Using the unnamed code with PBE, we change the pressure for Ta2Nb5VN8 (P3m1) until its lattice parameter c lies within 0.01 Å of 23.80 Å. The available settings are 0, 3, 6, 9 and 12 GPa, and no others.

We start at 0 GPa and obtain 23.83 Å. So far the result is too high, and pressure usually shortens the lattice parameters. The search therefore moves to 6 GPa and obtains 23.77 Å. From a straight line through the last two points, the target lies at about 3.0 GPa. At 3 GPa, the nearest available setting, the run gives 23.80 Å. The result is close enough to 23.80 Å, and the search ends here.